The question is which of 14 crystals of space group Imm2 has a formation energy of -0.49 eV/atom, within 0.02 eV/atom. The formation energy is calculated with PET-OMAD-S+D3(BJ) in UPET, one candidate at a time.

Earlier calculations give the mean nearest-neighbour distance of each candidate, as listed in the table below.

| candidate | mean nearest-neighbour distance (Å) |
|---|---|
| GaIn2N3 | 2.01 |
| Al2In3As5 | 2.49 |
| GaIn2P3 | 2.40 |
| B4PN3 | 1.51 |
| Al2InP3 | 2.37 |
| GaIn2As3 | 2.49 |
| Zn3Se2S | 2.34 |
| Al3AsP2 | 2.36 |
| Al4GaP5 | 2.34 |
| Al3In2As5 | 2.47 |
| In3As2P | 2.55 |
| Cd3Te2S | 2.59 |
| Al6GaAs6P | 2.42 |
| GaIn2Sb3 | 2.68 |

The choice is guided by earlier results for crystals of space group Imm2, in which the formation energy is mostly higher where the mean nearest-neighbour distance is larger.

The first candidate is Al2InP3, with a formation energy of -0.39 eV/atom.

Since the result is too high, Al4GaP5 is taken next, with its smaller mean nearest-neighbour distance of 2.34 Å. It gives -0.48 eV/atom.

This crystal is therefore the one sought, found after two runs.